The question is which of 10 crystals of three elements has a band gap of 3.199 eV, within 0.100 eV. We calculate the band gap with HSE03 in VASP 6.6.1, one candidate at a time. We did not relax the structures with the same method. They had been relaxed with PBE before these calculations. To guide the choice, the table gives the mean atomic mass of every candidate, which we already have.

| candidate | mean atomic mass (u) |
|---|---|
| VAlO4 (P6_3mc) | 23.65 |
| LuNbO4 (P-4m2) | 55.31 |
| Pb3TeSe2 (Immm) | 151.19 |
| Sc2CdS4 (I-4) | 47.22 |
| ScGaN2 (Pmmn) | 35.67 |
| Al2FeF9 (P-3m1) | 23.40 |
| NaLiS2 (P3m1) | 23.51 |
| FeSO4 (Cmcm) | 25.32 |
| MgZnTe2 (R3m) | 86.22 |
| ScBiO3 (R3c) | 60.39 |

For crystals of three elements, previous results suggest that the mean atomic mass and the band gap tend to move in opposite directions: a higher mean atomic mass mostly means a smaller band gap. The search makes use of this.

The first candidate is MgZnTe2, and its band gap comes out as 1.940 eV.

Too low. We therefore moved to a lower mean atomic mass and took Sc2CdS4, with 47.22 u. It yields 3.243 eV.

The result lies close enough to 3.199 eV, which makes this crystal the one we wanted. The search ended after two runs.